**Target minimum direct gap among crystals of four elements**

This record asks which of 12 crystals of four elements has a minimum direct gap of 2.54 eV, to within 0.10 eV. The minimum direct gap is calculated for one candidate at a time with PBEsol in VASP.

Earlier calculations give the following values of mean nearest-neighbour distance for the candidates:

\begin{tabular}{lrr}
\hline
candidate & structure & mean nearest-neighbour distance (Å) \\
\hline
Al5SbAs2P2 & R3m & 2.432 \\
SrHfGa2O6 & R32 & 2.004 \\
KScZr2O6 & Pmm2 & 2.072 \\
TiZnCu2S4 & I-42m & 2.276 \\
Ba8Sb4H2O & I4/mmm & 2.915 \\
Ba3TiAl2O8 & Cm & 1.971 \\
ZrGe3Sn2O9 & Cmmm & 2.033 \\
MgCdSeS & Pmm2 & 2.505 \\
BaCaMg4Bi4 & P2/m & 3.011 \\
Cs2LaAgCl6 & Fm-3m & 2.909 \\
Mg4Cd4Te7Se & P3m1 & 2.736 \\
Al2InSbP2 & Cm & 2.441 \\
\hline
\end{tabular}

Among crystals of four elements, a larger mean nearest-neighbour distance has mostly gone with a smaller minimum direct gap in earlier results. The search used this as a guide.

1. Starting with Cs2LaAgCl6, the calculated minimum direct gap is 3.65 eV.
2. The value is above the target, so BaCaMg4Bi4 is chosen for its larger mean nearest-neighbour distance of 3.011 Å. Its result is 0.41 eV.
3. Draw a straight line through the last two results. It reaches the target near a mean nearest-neighbour distance of 2.944 Å. The closest remaining candidate is Ba8Sb4H2O (2.915 Å), and it gives 0.50 eV.

The search ended without a match. On the results gathered and the rule that guided the search, the wanted crystal should have a mean nearest-neighbour distance between 2.909 Å and 2.915 Å, but none of the untried candidates falls in that range. The closest result was that of Cs2LaAgCl6, at 3.65 eV.